For KCl (rock salt), we look for the isotropic strain that brings the pressure to -0.33 GPa, allowing a tolerance of 0.04 GPa. Each run is a PBE calculation in the unnamed plane-wave code. For this question, results are available only for -3, -2.5, -2, -1.5, -1, -0.5, +0.5, +1, +1.5, +2.5 and +3 %.

The first run, at -1.5 %, gives 0.82 GPa. The result is too high. Physics helps with the next choice here: compressing the lattice raises the pressure. Following this, we move to -0.5 %, which gives 0.25 GPa. If we draw a straight line through the last two results, it meets the target near +0.52 %. We therefore run at +0.5 %, the closest available setting, and obtain -0.23 GPa. The last step went the right way but not far enough, so we go further, to +1 %. This gives -0.45 GPa. Between +0.5 % and +1 % there is no further setting to try, and the target of -0.33 GPa sits between their results without either one being close enough. We therefore report +0.5 %, whose result of -0.23 GPa is the closer one. If the value changed linearly between the two, the target would be reached at about +0.73 %.